The task is to find, among 11 crystals of the Cu3Au type, one whose Young's modulus is 180.17 GPa to within 20.00 GPa. Each candidate is calculated separately with PBEsol in VASP. The table below lists the mean nearest-neighbour distance of every candidate, taken from earlier calculations.

| candidate | mean nearest-neighbour distance (Å) |
|---|---|
| AuSn3 | 3.2220 |
| ZrIr3 | 2.7827 |
| HfIr3 | 2.7725 |
| CuRh3 | 2.6465 |
| Mn3Si | 2.5021 |
| LuPd3 | 2.8327 |
| CaSn3 | 3.3169 |
| MgIn3 | 3.2304 |
| ThPb3 | 3.4207 |
| TiIr3 | 2.7114 |
| Cd3Ni | 2.8955 |

Earlier results for crystals of the Cu3Au type show that those with a larger mean nearest-neighbour distance mostly have a lower Young's modulus. This guides the choice.

We begin with Cd3Ni. Its Young's modulus comes out as 83.61 GPa. The result is below the target. We therefore turn to a crystal with a smaller mean nearest-neighbour distance, namely HfIr3 (2.7725 Å), and obtain 433.62 GPa. A straight line through the last two results puts the target at a mean nearest-neighbour distance of about 2.8616 Å. Among the remaining candidates, LuPd3 comes nearest, with 2.8327 Å, and gives 177.00 GPa. The search is therefore complete after three runs, and this crystal is the answer.